The task is to find the biaxial strain in the (001) plane at which Fe3Pd3Pt2 (P-4m2) has a mean nearest-neighbour distance of 2.6625 Å. A deviation of 0.0005 Å is allowed. Each run uses PBEsol in VASP 6.6.1. The runs are limited to 0, +1.5, +3 and +4.5 %.

The first setting tried is +1.5 %. It yields 2.6667 Å. This value is too high. One run does not show which way to go. So we make a second run at +4.5 %. It gives 2.6571 Å. The last two runs give a linear estimate of about +2.8 %. The nearest available setting is +3 %. There we get 2.6625 Å. The value lies within the tolerance. We stop after three runs.